For MoP (WC type), the biaxial strain in the (0001) plane is sought at which its density of states near the Fermi level comes to 0.436 states/eV per atom, within 0.006 states/eV per atom, by means of PBE calculations performed with VASP. Calculations are available only at 0, +1.2, +2.4 and +3.6 %, so the answer can be given only in terms of these settings.

The first run, at 0 %, gives 0.406 states/eV per atom. With the first run at one end of the range producing a value that was too low, only settings lying on one side were left to examine. Of these, +1.2 % came next, and the result was 0.439 states/eV per atom. This falls within the tolerance around the target of 0.436 states/eV per atom, so the search closes after two runs.